For NbN (WC type), the goal is a mean nearest-neighbour distance of 2.223 Å within 0.002 Å, and MACE-MPA-0 calculations in MACE are used to find the biaxial strain in the (0001) plane that achieves it. Because the runs could be performed only at -1.5, 0, +1.5 and +3 %, the search for the wanted value is restricted to these settings.

The search opens with a run at 0 %, which gives 2.234 Å.

The value so far was too high. Because stretching a crystal usually moves its atoms apart, the next run used -1.5 %, which gave 2.224 Å. The value is therefore acceptable, and the search concludes after two runs in total.